## Search for a target minimum direct gap among crystals of space group R3 that contain oxygen

The aim was to find which of 15 crystals of space group R3 that contain oxygen has a minimum direct gap of 2.59 eV, within 0.10 eV. Candidates were calculated one after another using LDA in GPAW 26.7.0. Structural relaxation was carried out earlier with a separate method, PBE.

For all candidates, the mean atomic mass is known in advance, as listed below.

\begin{tabular}{lr}
\hline
candidate & mean atomic mass (u) \\
\hline
MgGeSn2O6 & 43 \\
Li2TaNbO6 & 38 \\
Na2TaNbO6 & 42 \\
Mg2ZrSiO6 & 26 \\
LuGaIn2O6 & 57 \\
MgZnSiSnO6 & 33 \\
MgTi2GeO6 & 29 \\
ScAl2GaO6 & 26 \\
NaLiTa2O6 & 49 \\
ZnCdSn2O6 & 51 \\
NaH6SO6F & 12 \\
Sc3AlO6 & 26 \\
YGaIn2O6 & 48 \\
Mg2ZrGeO6 & 31 \\
Li2NbPO6 & 23 \\
\hline
\end{tabular}

Earlier results for crystals of space group R3 that contain oxygen show that those with a higher mean atomic mass mostly have a smaller minimum direct gap. This trend guides the choice of candidates.

The first candidate was Sc3AlO6, with a minimum direct gap of 4.32 eV. To lower the result, the next candidate needed a higher mean atomic mass. MgGeSn2O6, with 43 u, gave 2.08 eV. The last two results define a straight line that reaches the target at a mean atomic mass of about 39 u. The nearest remaining candidate, Li2TaNbO6 with 38 u, gave 3.47 eV. Drawing a straight line through the last two results gives a mean atomic mass of about 41 u for the target. We chose Na2TaNbO6, at 42 u, and obtained 2.64 eV. It is therefore the crystal that was looked for. The search required four runs.